In this exercise, the shear strain between [1-100] and [11-20] is varied until the band gap of Zr2Hf3S10 (P-3m1) lies within 0.004 eV of 0.632 eV. The band gap is calculated with PBE+D3(BJ) in VASP. Keep in mind that calculations are possible at 0, +1.5, +3 and +4.5 % only.

A first calculation at 0 % yields 0.715 eV. Since the starting setting was an extreme one and its result came out too high, the search can only move in one direction. Trying +1.5 % gives 0.691 eV. From a linear estimate based on the last two runs, the target lies near +5.2 %. The closest setting we can use is +4.5 %, giving 0.633 eV. The target of 0.632 eV is now met within the tolerance, and the search is complete.